The question here is which pressure sets the density of K3Bi (P6_3/mmc) to 3.28 g/cm³, within 0.04 g/cm³, and we answer it with PBEsol calculations in VASP. Calculations are possible at 0, 1, 2 and 4 GPa and at no intermediate or further settings.

The first run, at 4 GPa, gives 3.81 g/cm³.

So far the result is too high, and pressure raises the density. The search therefore continues with 1 GPa and obtains 3.30 g/cm³. The value falls within the tolerance, and the search concludes here.